Among 9 crystals of space group Pmmm, we search for one whose Debye temperature is 317 K within 5 K. The candidates are calculated one by one with PET-OMat-S, using UPET 0.3.1. We start from results that are already available. Earlier calculations give the following values of volume per atom for the candidates.

```
candidate  volume per atom (Å³)
TiAlCoW                  14.211
CoNiPt2                  13.374
NbCoRuMo                 14.532
ErHfC4                   10.319
Zn2NiCu                  12.467
TaIrO4                   11.540
NbCoNiRu                 13.181
Mn2CoNi                  10.621
Fe7Ni                    11.513
```

In crystals of space group Pmmm, as earlier results show, the Debye temperature mostly decreases as the volume per atom becomes larger. This served as our guide in the search.

1. The search begins with ErHfC4. Its Debye temperature is 404 K.
2. To bring the value down, we take Zn2NiCu, which has a larger volume per atom (12.467 Å³). This gives 319 K.

Since this crystal meets the target, we stop here.